Screening films that contain selenium for a target electron affinity

We have 11 films that contain selenium and want one with an electron affinity of 3.7 eV, allowing 0.1 eV. Calculations with PBE0@PBE in GPAW 26.7.0 are made for one candidate at a time. We did not relax the structures with the same method: that step had already been done with r2SCAN.

Earlier calculations have already provided the band gap for all candidates. They are collected in the following table.

```
candidate         crystal structure    film  band gap (eV)
Rb2Se(110)             antifluorite  17.2 Å           3.10
Pb3Se2S(010)                   Immm   6.0 Å           2.68
BaSe(001)                 rock salt  10.0 Å           3.57
GeSnSeS(11-20)                  R3m   4.0 Å           2.42
Mg5Te3Se2(100)                 C2/m   4.6 Å           2.95
MgBeSe2(11-20)                 P3m1   7.8 Å           4.70
CdSe(110)               zinc blende  10.8 Å           2.69
Ge6TeSe5(010)                    Cm   5.9 Å           2.10
Mg3SnPb2Se6(010)               C2/m  12.4 Å           2.01
TlSe(101)                    I4/mcm  10.8 Å           1.95
Ga2SeS(100)                  Pmn2_1   9.3 Å           2.52
```

To choose the next candidate, we use a trend seen in earlier results for films that contain selenium: where the band gap is larger, the electron affinity is mostly smaller.

Starting with Mg3SnPb2Se6(010), we obtain 3.0 eV.

The value lies below the target. Moving to a smaller band gap, we calculate TlSe(101), whose band gap is 1.95 eV, and get 3.7 eV.

This is the crystal we were looking for, and the search ends here after two runs.